# Searching among crystals that contain gallium for a prescribed effective hole mass

Among 10 crystals that contain gallium, we seek one whose effective hole mass is 2.6 mₑ within 0.1 mₑ, calculating candidates one by one with PBE in SIESTA. For each candidate the band gap has been computed before, and the results are set out here.

| candidate | structure | band gap (eV) |
|---|---|---|
| GaInS3 | Cm | 0.730 |
| AlGa3In2N6 | Pm | 0.673 |
| YSc2Ga3N6 | Cm | 0.950 |
| ScAl2GaSiO8 | Cm | 3.675 |
| YGa2N3 | Immm | 0.646 |
| Y2GaH9 | P-3m1 | 2.090 |
| AlGa3In4O12 | R3 | 1.667 |
| Zn3AlGaO6 | R3m | 1.331 |
| Ga2In2SiO8 | C2/m | 1.350 |
| AlGa2B3N6 | P3m1 | 2.813 |

Among crystals that contain gallium, a larger band gap has generally gone together with a larger effective hole mass in earlier results. The search makes use of this.

First in line is YSc2Ga3N6, with a calculated effective hole mass of 0.4 mₑ. As the result falls short of the target, the next candidate should have a larger band gap. AlGa2B3N6, with 2.813 eV, yields 0.7 mₑ. Being too low, the result points towards a larger band gap. The choice falls on ScAl2GaSiO8 (3.675 eV), which gives 2.6 mₑ. This is the crystal that was looked for, and no further candidates need be examined.